The aim was to find the pressure at which the band gap of GeTe (R3m) reached 0.52 eV, within 0.01 eV. Each run was an r2SCAN calculation in VASP. The settings open to the runs were limited to 0, 1, 2, 3 and 4 GPa.

The first calculation was done at 0 GPa and gave 0.58 eV. The value from the first run, made at the edge of the available settings, was too high. This left settings on one side only. 2 GPa came next and gave 0.44 eV.

The straight line through the two latest points met the target at about 0.9 GPa. At 1 GPa, the nearest available setting, the result was 0.52 eV. The result matched the target of 0.52 eV within the tolerance, and no further runs were made.

The runs described above are collected in the table below, in the order in which they were performed.

| pressure (GPa) | band gap (eV) |
|---|---|
| 0 | 0.58 |
| 2 | 0.44 |
| 1 | 0.52 |